The question is at which strain along [11-20] under uniaxial stress the mean nearest-neighbour distance of Zn4CdSeS4 (R3m) reaches 2.371 Å, within 0.001 Å. Calculations with Stillinger-Weber in LAMMPS 22 Jul 2025 answer it. Calculations are available only at -3.6, -2.4, -1.2 and 0 %, so the answer must be chosen from these settings.

Starting at 0 % gives 2.373 Å. The value so far is too high. Since stretching a crystal usually moves its atoms apart, the next run uses -1.2 %, which gives 2.370 Å. This meets the target of 2.371 Å within the tolerance, and no further runs are needed.